To locate the strain along [001] under uniaxial stress at which AlP (zinc blende) attains a volume per atom of 20.54 Å³ within 0.01 Å³, we performed PBEsol calculations in Quantum ESPRESSO at several settings. Only the settings 0, +0.8, +1.6 and +2.4 % are admissible in the runs, which means that the search proceeds over these values alone.

Starting at 0 %, we obtain 20.43 Å³. As the current result is too low and stretching a crystal usually gives it more volume, the search continues on the side this indicates, with +1.6 %. That run gives 20.54 Å³. The result therefore agrees with the target of 20.54 Å³ within the tolerance, and no further runs are needed.